The aim is to find, among 13 crystals of space group P4/mmm, a crystal with a density of 17.178 g/cm³ within 0.400 g/cm³. Candidates are calculated one after another with PBEsol in VASP 6.6.1.

The candidates and their known values of the mean atomic mass are given below.

```
candidate   mean atomic mass (u)
HfWN2                      97.59
TiRu2W                    108.46
TaRhW2                    162.88
CsZn4As3                   77.40
MnFeNiPt                   91.14
Ni4CuAgSb2                 81.21
TiAl2BiO6                  40.68
NbRh                       97.91
AlRuBi2O6                  64.20
Ba2TiSnSe6                 91.51
NaLaTi2Se6                 73.15
TiTaW2                    149.12
ScAlBi2O6                  58.59
```

Earlier results for crystals of space group P4/mmm show that those with a higher mean atomic mass mostly have a higher density. This guides the choice of candidates.

For Ni4CuAgSb2, the first candidate, the calculated density is 9.941 g/cm³. Since the value is too low, we turn to TiTaW2, with a higher mean atomic mass of 149.12 u. The result is 15.409 g/cm³. The value falls short of the target, so the next choice is TaRhW2, whose mean atomic mass is higher at 162.88 u. Its result is 17.179 g/cm³. The result is close enough to 17.178 g/cm³, so this crystal is the one the search was looking for.